Suppose we want the volume per atom of AlIn2Sb2P (Cm) to be 31.24 Å³, give or take 0.04 Å³. What biaxial strain in the (001) plane is needed? Calculations with optB88-vdW, using CP2K 2026.2, will tell us. You cannot pick any setting you like, though. A run can be carried out at -0.8, 0, +0.8 and +1.6 % only.

The first run, at 0 %, gives 30.70 Å³.

With the value currently too low, we can use the fact that stretching a crystal usually gives it more volume. This points us to +1.6 %, which gives 31.23 Å³. The result is close enough to the target value of 31.24 Å³, so no further runs are needed.